ZrTi4Nb3N8 (R3m): strain along [0001] under uniaxial stress required for a given volume per atom

We look for the strain along [0001] under uniaxial stress at which ZrTi4Nb3N8 (R3m) has a volume per atom of 10.30 Å³, within 0.01 Å³. The runs use r2SCAN in the unnamed code. The set of settings for which results can be obtained is limited to 0, +1, +2 and +3 %.

First run: 0 %, result 10.27 Å³. The value so far is too low. Since stretching a crystal usually gives it more volume, the next run uses +1 %. It gives 10.30 Å³. The result lies within the tolerance, and the search stops here, after two runs.